## Selection by mean nearest-neighbour distance within crystals that contain phosphorus

Which of 12 crystals that contain phosphorus has a mean nearest-neighbour distance of 2.372 Å, to within 0.030 Å? To answer this, candidates are calculated one after another with PET-OMAD-S, using UPET.

The known values of mean atomic mass for the candidates are collected in the table below.

| candidate | mean atomic mass (u) |
|---|---|
| Al2PN (Pmn2_1) | 24.7 |
| Ta3NbP4 (C2) | 95.0 |
| Nb2Cd3SbP3 (R3m) | 82.0 |
| Ga5Sb2As2P (R3m) | 77.3 |
| NaPF6 (Fm-3m) | 21.0 |
| In5Sb2AsP2 (Cm) | 95.4 |
| Ga2AsP (P2/m) | 61.3 |
| GaIn5As2P4 (P1) | 76.5 |
| InPN2 (P3m1) | 43.5 |
| Al3Ga5As5P3 (P3m1) | 56.1 |
| AlIn2Bi2P (I-4m2) | 117.6 |
| NbP (rock salt) | 61.9 |

Earlier results for crystals that contain phosphorus show that those with a higher mean atomic mass mostly have a larger mean nearest-neighbour distance, and this guides the choice of candidates.

1. The search started from In5Sb2AsP2, for which the calculated mean nearest-neighbour distance is 2.614 Å.
2. As the value is too high, the search moved to a lower mean atomic mass, taking GaIn5As2P4 (76.5 u). The outcome was 2.485 Å.
3. The last two results, taken on a straight line, point to a mean atomic mass of approximately 59.9 u. This is best matched among the remaining crystals by Ga2AsP, with 61.3 u. The result was 2.361 Å.

This crystal meets the requirement, and the search is accordingly closed.